### Heat capacity at 300 K across crystals of space group Pm-3m: finding a match to the target

The aim is to find, among 11 crystals of space group Pm-3m, a crystal whose heat capacity at 300 K is 23.92 J/(K·mol of atoms) to within 0.20 J/(K·mol of atoms). Each candidate is calculated in turn with PBEsol using VASP. The candidates and their volumes per atom, as obtained in earlier calculations, are as follows:

| candidate | volume per atom (Å³) |
|---|---|
| SrPb3F8 | 16.79 |
| Sr3CaS4 | 25.71 |
| BaPb3F8 | 17.57 |
| Sr4Te3Se | 34.72 |
| K4HCl3 | 29.33 |
| CaPb3F8 | 16.09 |
| ZrTi3N4 | 10.05 |
| Rb3KF4 | 21.33 |
| Sc3InB | 19.95 |
| Ti3AlC | 14.20 |
| La4BiSb3 | 33.95 |

Earlier results for crystals of space group Pm-3m show that those with a larger volume per atom mostly have a higher heat capacity at 300 K, which helps guide the choice of the next candidate.

First up is La4BiSb3, with a result of 24.74 J/(K·mol of atoms). The result is too high, so a crystal whose volume per atom is smaller comes next. That is K4HCl3 (29.33 Å³), which gives 25.20 J/(K·mol of atoms). This is a step away from the target for K4HCl3, which the rule of thumb did not predict, so the volume per atom is not the whole story. The search continues with the remaining candidates. Being too high, this calls for a candidate with a volume per atom that is smaller. Sr3CaS4, at 25.71 Å³, gives 23.97 J/(K·mol of atoms). So Sr3CaS4 is the answer, giving 23.97 J/(K·mol of atoms), and the search needed three runs.